I used PBEsol in VASP to find which of 11 films that contain magnesium reaches an ionisation energy of 6.444 eV. The tolerance was 0.070 eV, and each run covered one candidate.

From earlier calculations we have the band gap for each candidate:

```
candidate         crystal structure    film  band gap (eV)
Mg2Ge(111)             antifluorite  11.0 Å            0.5
Ba2MgSO6(110)                 Fm-3m   5.5 Å            1.5
MgGeO3(001)                    C2/m  12.5 Å            2.5
MgZn5O6(100)                     C2   9.7 Å            1.5
MgSnCS(11-20)                   R3m   3.8 Å            0.9
Mg2CdO3(110)                 I4/mmm   6.7 Å            1.4
MgS(10-10)                 wurtzite  13.9 Å            3.2
MgZn4S5(100)                    I-4  12.8 Å            1.7
MgSiO3(11-20)                   R3c   7.3 Å            3.7
MgCd2S3(010)                   Imm2  18.4 Å            1.9
MgZn3HgS5(11-20)                R3m   5.8 Å            2.0
```

I went by a trend seen in earlier results for films that contain magnesium. Those with a larger band gap mostly have a higher ionisation energy.

The search began with MgSnCS(11-20). That gives 5.267 eV. This falls short. MgZn3HgS5(11-20) has a larger band gap, 2.0 eV, so I tried it next. It gives 5.876 eV. A straight line through the last two results puts the target at a band gap of about 3.0 eV. MgS(10-10) comes nearest among those left, at 3.2 eV. It gives 6.409 eV. This is the one. The search among the crystals stops here.